For SiGeSn2 (P-4m2), the biaxial strain in the (001) plane is sought at which the volume per atom equals 28.55 Å³ within 0.03 Å³. The search uses GFN1-xTB as implemented in tblite 0.8.0. The available runs are restricted to 0, +1.2, +2.4 and +3.6 %.

Run one is made at 0 % and gives 27.93 Å³. The value so far is too low. Since stretching a crystal usually gives it more volume, the next setting lies on the side this indicates, and +1.2 % gives 28.16 Å³. The last two points, joined by a straight line, meet the target at around +3.2 %. Taking the nearest available setting, +3.6 %, the result is 28.56 Å³. With this the target of 28.55 Å³ is met to within tolerance, and no further runs are needed.

For reference, the runs are summarised below in the sequence in which they were made.

| strain (%) | volume per atom (Å³) |
|---|---|
| 0 | 27.93 |
| 1.2 | 28.16 |
| 3.6 | 28.56 |